# Finding the thickness of a film with (11-20) faces that gives ZnCdO2 (R3m) a chosen electron affinity

Sought: the thickness of a film with (11-20) faces at which ZnCdO2 (R3m) has an electron affinity of 5.18 eV, within 0.02 eV. Calculations with LDA in Quantum ESPRESSO 7.5. Only the settings 5, 6.6, 8.3 and 10 Å are available for runs.

Run 1 at 8.3 Å: 5.22 eV. The value is too high, and the direction is not yet known. A second run at 5 Å gives 4.93 eV. The runs at 5 Å and 8.3 Å bracket the target. Next, 6.6 Å between them, giving 5.17 eV. The search is complete after three runs, as this result lies within tolerance.

The table lists every run in the order performed.

```
thickness (Å)	electron affinity (eV)
8.3	5.22
5	4.93
6.6	5.17
```